This section searches 13 crystals of four elements for one whose Debye temperature is 221 K, within 20 K. Each candidate is calculated in turn with MACE-MPA-0 in MACE.

Each candidate's mean atomic mass is known beforehand and is shown in the following table.

| candidate | mean atomic mass (u) |
|---|---|
| SiGe2SnO8 (Imm2) | 35.00 |
| Ga2CuPS2 (I-4m2) | 49.68 |
| ZrNb2VN4 (P3m1) | 48.00 |
| TiTa2NbO8 (Cmmm) | 52.56 |
| Ba2AlSbO6 (Fm-3m) | 51.94 |
| Cu2AgAuSn2 (P4/mmm) | 111.56 |
| Hf2TiNbO8 (P2) | 52.15 |
| Hf2TiWO8 (C222) | 59.72 |
| SrZrPd4Si4 (P4mm) | 71.69 |
| MnFe2Co3Ni6 (Pmm2) | 57.97 |
| Mn2Ni4AuPd (Pmmm) | 81.00 |
| Li2TaNbO6 (Amm2) | 38.37 |
| ZrHfNO (R3m) | 74.93 |

Since earlier results for crystals of four elements show that those with a higher mean atomic mass mostly have a lower Debye temperature, the mean atomic mass of each candidate offered a guide to where its Debye temperature would lie. The first result is that of TiTa2NbO8: 490 K. With the value too high, a candidate with a higher mean atomic mass follows. Mn2Ni4AuPd, whose mean atomic mass is 81.00 u, gives 379 K. This is above the target, and Cu2AgAuSn2 is chosen next for its higher mean atomic mass of 111.56 u. It yields 168 K. The search stops without a match. Based on the values obtained so far, a suitable crystal would need a mean atomic mass from 81.00 u to 111.56 u, and no remaining candidate has one in that range. Of the crystals computed, Cu2AgAuSn2 came nearest, with 168 K.